**Strain along [001] under uniaxial stress as a route to a target volume per atom in ZnCdC4S4N4 (I-4)**

The aim is to find the strain along [001] under uniaxial stress at which ZnCdC4S4N4 (I-4) has a volume per atom of 20.132 Å³, within 0.020 Å³. Each run is a PET-OMAD-S calculation in UPET 0.3.1. The search is limited to the settings -1.2, 0, +1.2 and +2.4 %, since runs are possible there and nowhere else.

A first run at +2.4 % gives 20.625 Å³.

So far the result is too high. It is known that stretching a crystal usually gives it more volume. This points to 0 % as the next setting, which gives 20.322 Å³.

A linear estimate from the last two runs points to about -1.5 %. The closest setting on offer is -1.2 %. It gives 20.136 Å³.

This is within the tolerance, and the search ends after three runs.